Using SevenNet-l3i5 as run in SevenNet 0.13.0, calculations are performed for W2Si3Ge (Pm) at several values of the strain along [001] under uniaxial stress until its uniaxial stress lies within 0.800 GPa of 7.062 GPa. Only the settings -3, -1.5, +1.5 and +3 % are available for the runs.

The search begins at +1.5 %, where the result is 3.826 GPa. More stretching needs more tensile stress, as is known from physics. With the current value too low, this fixes the side on which the next setting lies, and +3 % was therefore run. Its result was 6.807 GPa. With this result the target of 7.062 GPa is met within the tolerance, and the search ends.